The goal is a volume per atom of 14.73 Å³ for SnC (wurtzite), within 0.20 Å³, by adjusting the share of Sn replaced by Ge. The runs below were done with LDA in GPAW. Runs can be set up at 0, 16.7, 50, 83.3 and 100 %, but not at any setting other than these.

Starting at 100 %, the calculation gives 11.72 Å³. At an end of the range, the first value was too low. There is nothing further out to try, so the search steps inward to 50 %, where the value is 13.47 Å³. Fitting a straight line to the last two runs gives roughly 14 %. Taking the nearest available setting, 16.7 %, the result is 14.75 Å³. That counts as a match for the target, and the search is finished after three runs.